**Finding the biaxial strain in the (0001) plane at which NbWTeSe3 (P3m1) reaches a target density**

The aim of this numerical experiment is to find the biaxial strain in the (0001) plane at which the density of NbWTeSe3 (P3m1) reaches 8.067 g/cm³, within 0.010 g/cm³, using PBE+D3(BJ) calculations in GPAW. Runs are available at 0, +0.75, +1.5 and +2.25 % and at no other setting.

The first run, at 0 %, gives 8.261 g/cm³. As the current result is too high and stretching a crystal usually lowers its density, the search continues on the side this indicates, with +0.75 %. That run gives 8.164 g/cm³. The linear estimate from the last two runs places the target at roughly +1.50 %, so the next run is made at +1.5 %, the nearest setting available. It gives 8.066 g/cm³. The target of 8.067 g/cm³ is thus met within the tolerance, which concludes the search.